### Finding the share of S replaced by Te that gives Zn4CdSe2S3 (R3m) a chosen lattice parameter b

Using Stillinger-Weber in LAMMPS, we search for the share of S replaced by Te at which the lattice parameter b of Zn4CdSe2S3 (R3m) comes to 3.97 Å, allowing a deviation of 0.01 Å. The setting must come from the list 0, 16.7, 50, 83.3 and 100 %, as these are the only values at which a run is possible.

A first calculation at 83.3 % returns 4.18 Å. Too high a value and only one run leave the direction open. A second calculation at 50 % returns 4.10 Å. The previous step moves toward the target but stops short of it. A run further on, at 0 %, returns 3.97 Å. With this value inside the tolerance, the search stops. It takes three runs in all.